Task: find the pressure at which the change in volume per atom of FePd2Pt (Heusler) reaches −3.483 %, within 0.100 %. Calculations with PBEsol in VASP 6.6.1 answer this. Runs are possible only at 2, 4, 6 and 8 GPa.

The first run, at 6 GPa, gives −2.680 %. That is too high. One run cannot show which way to go, so a second one follows at 8 GPa. It gives −3.486 %. Here the search ends, since the result is within the tolerance.